## Which biaxial strain in the (10-10) plane gives ZnGaTlO4 (R3m) the wanted mean nearest-neighbour distance

I looked for the biaxial strain in the (10-10) plane at which the mean nearest-neighbour distance of ZnGaTlO4 (R3m) comes to 2.0031 Å, within 0.0006 Å, using PET-MAD-S 1.6+D3(BJ) in UPET 0.3.1. The setup allows runs at 0, +0.75, +1.5 and +2.25 % and at no other settings.

The first run, at 0 %, gives 1.9910 Å. The value so far is too low. Since stretching a crystal usually moves its atoms apart, the next run was +1.5 %, which gave 2.0000 Å. From a straight line through the last two points, the target falls at about +2.02 %. At +2.25 %, the nearest setting, the result is 2.0028 Å. This meets the target of 2.0031 Å within the tolerance, and the search stops after three runs.